Among 12 films with (100) faces, we looked for a density of states near the Fermi level of 0.609 states/eV per atom to within 0.030 states/eV per atom, calculating one candidate at a time with PBE in Quantum ESPRESSO 7.5. The mean nearest-neighbour distance of each candidate was already known from earlier calculations and is listed below.

| candidate | crystal structure | film | mean nearest-neighbour distance (Å) |
|---|---|---|---|
| TiNbO4(100) | Cmmm | 6.7 Å | 1.911 |
| Sr2CuO3(100) | Immm | 5.3 Å | 2.081 |
| Co6Pd(100) | C2/m | 8.4 Å | 2.429 |
| LaCoSi(100) | P4/nmm | 10.1 Å | 2.478 |
| Ta2WMo2(100) | C2/m | 13.1 Å | 2.664 |
| CoNiSiGe(100) | P2_1 | 9.1 Å | 2.338 |
| Fe2CoNi(100) | I-4m2 | 5.3 Å | 2.453 |
| LaPd2Si2(100) | I4/mmm | 4.3 Å | 2.530 |
| PdPtSiGe(100) | Pmn2_1 | 5.4 Å | 2.433 |
| CaN2(100) | I4/mmm | 9.0 Å | 1.625 |
| SrNi2Ge2(100) | I4/mmm | 8.4 Å | 2.488 |
| VMnO4(100) | Cmmm | 6.4 Å | 1.822 |

Among films with (100) faces, a larger mean nearest-neighbour distance had mostly gone with a higher density of states near the Fermi level in earlier results, and we chose candidates accordingly.

A first calculation for PdPtSiGe(100) gave 0.478 states/eV per atom.

Too low. The next candidate, LaPd2Si2(100), had a larger mean nearest-neighbour distance of 2.530 Å and came out at 0.768 states/eV per atom.

Joining the last two results by a straight line gave a mean nearest-neighbour distance of about 2.477 Å. We took LaCoSi(100), the nearest remaining candidate at 2.478 Å, and got 0.561 states/eV per atom.

The value was below the target. We moved to a larger mean nearest-neighbour distance and took SrNi2Ge2(100) (2.488 Å), which gave 0.584 states/eV per atom.

This was the crystal we were looking for, so the search ended after four runs.